Step by step: screening crystals of four elements for their longitudinal speed of sound

Which of 12 crystals of four elements has a longitudinal speed of sound of 5.60 km/s, within 0.09 km/s? We calculate the longitudinal speed of sound with MACE-MPA-0 in MACE, one candidate at a time. From earlier calculations, we already know the mean nearest-neighbour distance of each candidate. They are listed here.

```
candidate            mean nearest-neighbour distance (Å)
MgTi4ZnS8 (F-43m)                                   2.38
Co2NiCu3Ir2 (P1)                                    2.51
Ti4Pt4SiGe3 (P-43m)                                 2.57
NaSrIn3P4 (P-43m)                                   2.67
AlGa4As4P (Imm2)                                    2.44
Ti2GeSnO8 (Immm)                                    1.95
MnCo4W3P4 (Pm)                                      2.26
GaInCdTe4 (P222)                                    2.74
ZrHgB2O6 (R-3)                                      1.57
NaLaSn2O6 (Pmm2)                                    2.16
Ni2PdRuGe4 (Pm)                                     2.43
Ba2CaWO6 (Fm-3m)                                    2.20
```

When we look at earlier results for crystals of four elements, a larger mean nearest-neighbour distance tends to go with a lower longitudinal speed of sound. That gives us a sensible way to choose. We start with Ti2GeSnO8. The calculation gives 7.80 km/s. To bring the value down toward the target, we try Ti4Pt4SiGe3, with a larger mean nearest-neighbour distance of 2.57 Å. The result is 5.05 km/s. From a linear estimate through the last two points, the target lay near a mean nearest-neighbour distance of 2.45 Å. The nearest candidate left was AlGa4As4P, with 2.44 Å. Its result was 5.15 km/s. To bring the value up toward the target, we try MnCo4W3P4, with a smaller mean nearest-neighbour distance of 2.26 Å. The result is 5.59 km/s. This lies within the tolerance, so the search ends with this crystal.